Searching crystals of three elements for a target formation energy

Which of the 13 crystals of three elements has a formation energy of -3.0233 eV/atom, within 0.1000 eV/atom? To answer this, candidates were calculated one after another with PBEsol in VASP 6.6.1. The table below gives the mean nearest-neighbour distance of every candidate as known from previous calculations.

| candidate | structure | mean nearest-neighbour distance (Å) |
|---|---|---|
| TaNbIr6 | P-6m2 | 2.72 |
| ZrHfS4 | Pmmn | 2.52 |
| Y3InN4 | Pmmm | 2.39 |
| TiCrN2 | P4/mmm | 2.07 |
| MnFe2Pt | I4/mmm | 2.53 |
| Lu2BiAs | P4/nmm | 2.75 |
| Sr3P2O8 | R-3m | 1.76 |
| SrPb3Te4 | Pm-3m | 3.25 |
| InGeP | P6_3/mmc | 2.73 |
| TiNbO4 | P4/mmm | 2.11 |
| CsRe2O6 | Fd-3m | 2.07 |
| ScAl3N4 | Cm | 1.91 |
| Zr6FeS2 | P-62m | 2.67 |

In previous work on crystals of three elements, crystals with a larger mean nearest-neighbour distance were found for the most part to have a higher formation energy. This observation informed the order in which candidates were examined. InGeP was calculated first, with a formation energy of 0.2883 eV/atom. To lower the value, a candidate with a smaller mean nearest-neighbour distance was selected. Sr3P2O8, with 1.76 Å, gave -3.0144 eV/atom. As the value lies within the tolerance, this is the crystal sought, found after two runs.